Among 14 crystals of space group Amm2, one with a Young's modulus within 10 GPa of 64 GPa is sought. Calculations with PET-OMAD-S in UPET are run for one candidate at a time.

From earlier calculations, the candidates have the following values of the formation energy.

```
candidate,formation energy (eV/atom)
TiW2CN2,-0.6130
Ca2AgGe,-0.4530
Y2GaSn2Bi,-0.5761
Zr2GaSb,-0.6656
ZrNb3CN3,-1.2512
HfVSi4,-0.5219
Al2In2SbP3,-0.2523
Zn4TeSe2S,-0.6055
TiVSi4,-0.5410
Y3Mg3CuAg2,-0.0815
Lu3In2Pt3Sn,-1.0024
ZrHf3CN3,-1.7662
YSc3In2N6,-1.2400
Pd2Pt4Ge3,-0.4433
```

Guided by earlier results for crystals of space group Amm2, the search assumes that a higher formation energy mostly means a lower Young's modulus. First in line is Zr2GaSb, with a Young's modulus of 118 GPa. The result exceeds the target. Moving to a higher formation energy, the next candidate is HfVSi4 (-0.5219 eV/atom), which gives 211 GPa. This does not fit the rule of thumb: the result for HfVSi4 is further from the target, showing that formation energy alone does not settle it. The search continues. Since the value is above the target, a candidate with a higher formation energy is chosen: Y3Mg3CuAg2, at -0.0815 eV/atom. Its result is 54 GPa. This crystal is the one that was looked for, found after three runs.